I sought, among 10 crystals of two elements, a crystal with a Debye temperature of 158.13 K within 20.00 K. The Debye temperature was computed with revPBE in SIESTA, one candidate at a time. The following table summarises the volume per atom of each candidate, taken from calculations carried out earlier.

| candidate | volume per atom (Å³) |
|---|---|
| CdAu (WC type) | 20.0 |
| CuPt3 (Cu3Au type) | 15.0 |
| NbC (rock salt) | 11.4 |
| CdPd (WC type) | 18.4 |
| HgO (zinc blende) | 18.7 |
| NbIr3 (Cu3Au type) | 15.2 |
| MnPt3 (Cu3Au type) | 15.4 |
| Ba3Sr (Fm-3m) | 57.0 |
| FePd3 (Cu3Au type) | 15.0 |
| SiC (zinc blende) | 10.7 |

My choice is guided by earlier results for crystals of two elements, in which those with a larger volume per atom mostly show a lower Debye temperature. I began with FePd3, for which the Debye temperature comes out as 344.71 K. As the value is too high, I went on to CdAu, whose volume per atom of 20.0 Å³ is larger. The calculation gives 159.15 K. The search is over: this is the crystal that meets the target of 158.13 K.